For AlGaB3N5 (R3m), the biaxial strain in the (11-20) plane that gives a minimum direct gap of 3.520 eV, within 0.030 eV, is sought with PBEsol calculations in Quantum ESPRESSO. Only the settings -1.5, -0.75, 0, +0.75 and +1.5 % are available for runs.

At 0 %, the result is 3.330 eV.

That is too low, and one run does not show which way to go. A second run at -1.5 % gives 3.510 eV. This is within tolerance of the target, 3.520 eV, and the search ends after two runs.